**Among crystals of space group C2/m, a crystal with the wanted minimum direct gap**

The task is to find, among 10 crystals of space group C2/m, a crystal whose minimum direct gap lies within 0.050 eV of 0.409 eV. Candidates are calculated one after the other with r2SCAN+D3(BJ) in VASP 6.6.1.

Earlier calculations provide the mean nearest-neighbour distance for every candidate, as listed in the table.

```
candidate  mean nearest-neighbour distance (Å)
Sb6Te7Se2                                 2.92
BiSbTe3                                   3.04
InCuI4                                    2.87
In2TeSe                                   2.75
MgCdH4O4                                  1.21
ZrSn3S8                                   2.56
Zr2Hf3S10                                 2.54
GeSnO3                                    1.93
Pt2SnS6                                   2.40
InSe                                      2.68
```

Since earlier results for crystals of space group C2/m show that those with a larger mean nearest-neighbour distance mostly have a smaller minimum direct gap, the mean nearest-neighbour distance of each candidate offered a guide to where its minimum direct gap would lie. Sb6Te7Se2 is calculated first. Its minimum direct gap is 0.338 eV. This is too low, so a crystal with a smaller mean nearest-neighbour distance is next: InCuI4, whose mean nearest-neighbour distance is 2.87 Å. It gives 0.427 eV. This matches the target of 0.409 eV, so the search stops with this crystal.